## Crystals of the Cu3Au type: identification of a crystal with a specified density

Calculations with PBEsol+D3 in GPAW 26.7.0 were performed for one candidate at a time, to identify which of 16 crystals of the Cu3Au type has a density of 10.96 g/cm³ within 0.60 g/cm³.

The candidates and their known values of mean atomic mass are given in the table below.

| candidate | mean atomic mass (u) |
|---|---|
| Al3Cu | 36 |
| Pt3Sn | 176 |
| InAg3 | 110 |
| Co3W | 90 |
| Rh3Ir | 125 |
| In3Sb | 117 |
| Cu3Pd | 74 |
| Ag3Au | 130 |
| Ti3Sn | 66 |
| NbRu3 | 99 |
| TiPt3 | 158 |
| MnPt3 | 160 |
| Ni3Ge | 62 |
| CoPd3 | 95 |
| TiAl3 | 32 |
| Fe3Ge | 60 |

For crystals of the Cu3Au type, earlier results indicate that the density tends to be higher when the mean atomic mass is higher. This was used to select the next candidate.

For Fe3Ge, the first candidate, the calculated density is 8.78 g/cm³. To raise the result, a candidate with a higher mean atomic mass was selected: Co3W, with 90 u. It gives 13.65 g/cm³. From a straight line through the previous two results, the target corresponds to a mean atomic mass of about 73 u. Cu3Pd, at 74 u, is nearest among those left. Its result is 10.37 g/cm³. This crystal meets the criterion, and the search stops here.